For WMoTeS3 (single layer), the biaxial strain in its plane is varied until the effective electron mass comes within 0.005 mₑ of 0.423 mₑ. All runs use r2SCAN in GPAW. The settings that can be computed are 0, +0.8, +1.6 and +3.2 %.

Starting at +3.2 % gives a value of 0.359 mₑ. The search began at the end of the range. That first value was too low. So the remaining settings all lie on one side. Next comes +1.6 %, which gives 0.393 mₑ. A linear estimate from the last two runs puts the target near +0.19 %. The run is made at 0 %, the closest available setting. The result is 0.464 mₑ. A straight line through the last two runs reaches the target at about +0.92 %. The nearest available setting is +0.8 %. It gives 0.423 mₑ. This is within the tolerance of the target. The search ends.